## The biaxial strain in the (110) plane required for a set volume per atom in Ni3Si (Cu3Au type)

The task is to determine the biaxial strain in the (110) plane that brings the volume per atom of Ni3Si (Cu3Au type) to 10.370 Å³, allowing a deviation of 0.030 Å³. Each run is a PBEsol calculation in the unnamed plane-wave code. Consider only -2, -1, 0, +1 and +2 %, since runs at any other setting are not possible here.

The first run, at -1 %, gives 10.238 Å³.

With the value too low, the next setting is chosen on the side indicated by the fact that stretching a crystal usually gives it more volume. This is +1 %, and the result is 10.501 Å³.

From the last two runs, a linear estimate gives 0.0 %. The run at the nearest setting, 0 %, yields 10.365 Å³.

Since this agrees with the target 10.370 Å³ within the tolerance, the search stops here.

For reference, every run is collected in the following table, in order of execution.

| strain (%) | volume per atom (Å³) |
|---|---|
| -1 | 10.238 |
| 1 | 10.501 |
| 0 | 10.365 |